The aim is to identify which of 13 films with (0001) faces has a surface energy of 2.0 J/m², to within 0.1 J/m². The surface energy is calculated with LDA in SIESTA, one candidate at a time.

Values of the mean nearest-neighbour distance, obtained in earlier calculations, are available for all candidates and are given below.

```
candidate	crystal structure	film	mean nearest-neighbour distance (Å)
Rh2O3(0001)	R-3c	4.7 Å	1.930
Ni3Sn(0001)	P6_3/mmc	8.4 Å	2.479
In2O3(0001)	R-3c	7.3 Å	2.063
Na3Bi(0001)	P6_3/mmc	4.8 Å	3.032
Na3P(0001)	P6_3/mmc	13.2 Å	2.830
CoNi2(0001)	CdI2 type	18.0 Å	2.399
Si3N4(0001)	P6_3/m	5.8 Å	1.659
Cu(0001)	hcp	12.5 Å	2.478
GeO2(0001)	P3_121	7.5 Å	1.768
In3Ni2(0001)	P-3m1	10.6 Å	2.594
Rh(0001)	hcp	8.7 Å	2.625
Ag3Au2(0001)	R-3m	11.8 Å	2.847
Cd(0001)	hcp	15.9 Å	2.954
```

Earlier results for films with (0001) faces show that those with a larger mean nearest-neighbour distance mostly have a lower surface energy. This tendency guides the choice of candidates here.

As the first candidate, Cu(0001) is calculated, yielding a surface energy of 2.2 J/m². Since the result exceeds the target, the next candidate is chosen with a larger mean nearest-neighbour distance. This is In3Ni2(0001), with a mean nearest-neighbour distance of 2.594 Å, and its calculation yields 1.4 J/m². A linear estimate from the last two results puts the target near a mean nearest-neighbour distance of 2.507 Å. The closest remaining candidate is Ni3Sn(0001) (2.479 Å), which yields 2.0 J/m². The target is met by Ni3Sn(0001), at 2.0 J/m², after three runs in total.